We look for the pressure that brings the maximum zone-centre phonon frequency without LO shift of SiO2 (rutile) to 936 cm⁻¹, allowing a deviation of 2 cm⁻¹. Each run uses PBEsol in VASP. Keep in mind that the crystal can be computed at 0, 2.5, 5 and 7.5 GPa only.

A first run is made at 0 GPa, and it gives 926 cm⁻¹. Next comes 5 GPa, which gives 947 cm⁻¹. It is chosen because the first run, made at the extreme setting, gave a value that was too low, so only settings on the opposite side are left to try. A linear estimate based on the last two runs gives about 2.4 GPa. Running at the nearest setting, 2.5 GPa, yields 936 cm⁻¹. That result is close enough to 936 cm⁻¹, and the search stops after three runs.